Using r2SCAN in VASP 6.6.1, the ionisation energy is calculated candidate by candidate until one of the 13 films that contain nitrogen comes within 0.1 eV of 2.9 eV.

Earlier calculations give the band gap for every candidate, as listed here.

\begin{tabular}{lrrr}
\hline
candidate & crystal structure & film & band gap (eV) \\
\hline
CaCN2(11-20) & R-3m & 3.7 Å & 3.997 \\
NbN(110) & I4\_1md & 6.1 Å & 0.304 \\
Sc5GaN6(010) & C2/m & 9.4 Å & 1.317 \\
Sc5InN6(100) & C2/m & 14.3 Å & 0.557 \\
CsCSN(100) & Pnma & 8.2 Å & 4.767 \\
Al2GaInN4(010) & Cm & 8.1 Å & 1.884 \\
TaNO(110) & P2\_1/c & 3.5 Å & 2.031 \\
ScAlIn2N4(010) & Cm & 5.1 Å & 1.214 \\
Sr4CoCuN4(100) & C2/m & 6.2 Å & 0.212 \\
Al5GaN6(10-10) & P31m & 14.1 Å & 3.493 \\
Ga5P4N(100) & Imm2 & 3.7 Å & 2.384 \\
AlGa3P2N2(010) & Cm & 7.0 Å & 2.009 \\
B3P2N(100) & Imm2 & 7.5 Å & 1.236 \\
\hline
\end{tabular}

Among films that contain nitrogen, a larger band gap has mostly gone with a higher ionisation energy in earlier results, and the search uses this as a guide.

Starting with Sc5GaN6(010), the calculation gives 3.7 eV. The result exceeds the target. Moving to a smaller band gap, the next candidate is Sc5InN6(100) (0.557 eV), which gives 3.5 eV. That is too high, so a crystal with a smaller band gap comes next: Sr4CoCuN4(100), with 0.212 eV. It gives 1.9 eV. The last two results, joined by a straight line, point to a band gap near 0.428 eV. Next is NbN(110), whose band gap of 0.304 eV is the closest remaining. The result is 2.9 eV. That makes it the crystal sought, and the search stops after four runs.